A screen of crystals that contain arsenic for a chosen estimated Vickers hardness

Which of 9 crystals that contain arsenic has an estimated Vickers hardness of 5.9 GPa, within 0.1 GPa? We calculate the estimated Vickers hardness one candidate at a time with PET-OMat-S in UPET. The table below lists the formation energy for every candidate, taken from earlier calculations.

```
candidate         formation energy (eV/atom)
Al2GaAs2N (P3m1)                     -0.2764
AlGa2SbAs2 (Cm)                      -0.2884
In7As3P4 (R3m)                       -0.2250
In3AsP2 (I-4m2)                      -0.2273
Al2Ga4As3P3 (Cm)                     -0.4249
Ga3As2P (Imm2)                       -0.3567
Al3SbAs2 (I-4m2)                     -0.3431
AlGa6As4P3 (R3m)                     -0.3821
GaIn4Sb2As3 (Cm)                     -0.1856
```

Earlier results for crystals that contain arsenic show that those with a higher formation energy mostly have a lower estimated Vickers hardness. We use this to guide the choice.

1. Our first calculation is for Al3SbAs2, and it gives an estimated Vickers hardness of 5.2 GPa.
2. The value falls short, so we look for a lower formation energy. Al2Ga4As3P3 has -0.4249 eV/atom and gives 6.5 GPa.
3. From a straight line through the last two points, the target should sit at a formation energy of about -0.3871 eV/atom. AlGa6As4P3, at -0.3821 eV/atom, is the closest one left and gives 6.3 GPa.
4. That is too high, so the next candidate should have a higher formation energy: Ga3As2P, with -0.3567 eV/atom. It gives 6.2 GPa.

This search ends without a hit. The guiding rule, together with the four runs made, suggests a formation energy somewhere from -0.3567 eV/atom to -0.3431 eV/atom, yet every candidate left to try sits outside that range. The nearest value came from Ga3As2P, at 6.2 GPa.